Screening crystals of space group P-3m1 by effective hole mass

The task is to find which of 8 crystals of space group P-3m1 has an effective hole mass of 1.151 mₑ, within 0.020 mₑ. We calculate the effective hole mass for one candidate at a time with rSCAN in VASP. The crystal structures had been relaxed with r2SCAN before these calculations.

From earlier calculations we already know the band gap of every candidate. The values are collected here:

```
candidate  band gap (eV)
ScBiO3              2.15
AlBiO3              1.88
LaBiO3              2.78
YBiO3               2.51
KNaBr2              4.82
Ba3As2S8            1.54
CdPb2Te3            0.33
KAgBr2              2.80
```

Within crystals of space group P-3m1, earlier results link the two properties. Crystals with a larger band gap mostly have a larger effective hole mass, and we pick the next candidate with this in mind.

Our first candidate, YBiO3, gives an effective hole mass of 0.980 mₑ.

To bring the result up, we choose KAgBr2, whose band gap of 2.80 eV is larger. Its result is 1.155 mₑ.

With this result, the crystal we were after has been found.